Adjusting the biaxial strain in the (100) plane until NbMo (Cmmm) has the required density of states near the Fermi level

Goal: find the biaxial strain in the (100) plane at which NbMo (Cmmm) has a density of states near the Fermi level of 0.727 states/eV per atom (±0.005 states/eV per atom). All runs used TPSS in Quantum ESPRESSO 7.5. The crystal structures used here were relaxed with r2SCAN first. Runs are only available at -1.5, 0, +1.5 and +3 %.

A first run at 0 % gives 0.644 states/eV per atom. Too low. With one point the direction is unclear, so a second run at +3 % gives 0.728 states/eV per atom. This is within the tolerance, and the search is done.